Among 13 crystals that contain oxygen, which one reaches a density of 4.2 g/cm³ within 0.1 g/cm³? PBEsol calculations in the unnamed plane-wave code test one candidate at a time.

The mean atomic mass of each candidate is already known:

| candidate | structure | mean atomic mass (u) |
|---|---|---|
| BaSrHf2O6 | R3m | 68 |
| RbK2Nb3O9 | P3m1 | 39 |
| Sc3AlGa4O12 | P1 | 32 |
| Sn3PbO8 | Cmmm | 58 |
| La2O3 | R-3c | 65 |
| GdNbO4 | I4_1/a | 52 |
| MgCo3O4 | P3m1 | 33 |
| TiAl3O6 | R3 | 22 |
| HfTiO4 | P4/mmm | 48 |
| WO3 | P-42_1m | 58 |
| InWO4 | Cmmm | 60 |
| TiSeO | half-Heusler | 48 |
| SnO2 | P4_2/mnm | 50 |

For crystals that contain oxygen, earlier results link a higher mean atomic mass to a higher density in most cases. The choice of the next candidate follows this trend. Starting with La2O3, the result is 6.3 g/cm³. Since the value lies above the target, TiSeO is chosen next for its lower mean atomic mass of 48 u. It yields 5.2 g/cm³. A linear estimate from the last two results points to a mean atomic mass of about 33 u. The closest remaining candidate is MgCo3O4, at 33 u, which gives 4.9 g/cm³. Too high, so the search moves to a lower mean atomic mass. The choice is TiAl3O6, with 22 u, which gives 4.1 g/cm³. The result lies within the tolerance, so this crystal is the one sought. The search took four runs.